Search for a given longitudinal speed of sound in crystals of three elements

Target: a longitudinal speed of sound of 6.036 km/s, within 0.100 km/s, among 12 crystals of three elements. Candidates are computed in turn with MACE-MPA-0 in MACE. From earlier calculations, the candidates have the following volumes per atom:

```
candidate              volume per atom (Å³)
Ta2VC3 (P-3m1)                       10.503
ZrHf3O8 (P-1)                        11.896
GaFe3O6 (R3)                         10.611
NbVMn (Imma)                         14.408
Mn3Al5Ag2 (P4/mmm)                   14.577
CoNi2Ru (P3m1)                       11.770
Zr6NbN7 (R-3m)                       12.052
Al2SbP (P-4m2)                       24.747
Na2Sn5Bi (I4/mmm)                    27.195
NiReGe (half-Heusler)                14.987
Zn5SeS4 (Cm)                         20.875
CoCuS2 (R-3m)                        16.012
```

Earlier results for crystals of three elements show that a larger volume per atom mostly goes with a lower longitudinal speed of sound, which guides the choice.

First candidate: Al2SbP, with a longitudinal speed of sound of 5.832 km/s. To go up, the next choice is Zn5SeS4, whose volume per atom of 20.875 Å³ is smaller. It gives 5.044 km/s. Moving away from the target, Zn5SeS4 shows that volume per atom is not the only factor. The search goes on. Since the result falls short of the target, the next candidate is chosen with a smaller volume per atom. This is CoCuS2, with a volume per atom of 16.012 Å³, and its calculation yields 5.110 km/s. The result is too low. Next comes ZrHf3O8, whose volume per atom is smaller (11.896 Å³). It gives 6.046 km/s. That matches the target of 6.036 km/s, so this is the crystal sought, found after four runs.